# Screening crystals of space group P3_121 for a target band gap

Here is how I searched 9 crystals of space group P3_121 for a band gap of 1.643 eV, within 0.400 eV. The runs used G0W0@PBE in VASP 6.6.1, one candidate at a time. I didn't relax the structures with the method used here. They had been relaxed with PBEsol beforehand. For guidance I used the mean atomic mass, which is known for all of them:

| candidate | mean atomic mass (u) |
|---|---|
| HfO2 | 70 |
| MgF2 | 21 |
| TiO2 | 27 |
| GeSe2 | 77 |
| BeF2 | 16 |
| SiO2 | 20 |
| HgTe | 164 |
| GeO2 | 35 |
| CO2 | 15 |

Among crystals of space group P3_121, a higher mean atomic mass mostly goes with a smaller band gap. That guides the choice here. SiO2 came first, with a result of 8.835 eV. That is too high, so I picked a crystal with a higher mean atomic mass: GeSe2, at 77 u. It gave 1.674 eV. This one fits, so I stopped here.